**Finding the biaxial strain in the (001) plane that gives BaSrTiSnO6 (F-43m) a chosen mean nearest-neighbour distance**

The aim here is to find the biaxial strain in the (001) plane at which the mean nearest-neighbour distance of BaSrTiSnO6 (F-43m) comes to 2.08 Å, within 0.01 Å. Each step is an LDA calculation run in VASP. Calculations are available only at -4.5, -3, -1.5 and 0 %, so the answer has to be one of these settings.

We begin at 0 % and obtain 2.13 Å. The value so far is too high. Since stretching a crystal usually moves its atoms apart, the next setting to try is −3 %, which gives 2.08 Å. Since this is within the tolerance of the target value, the search is complete after two runs.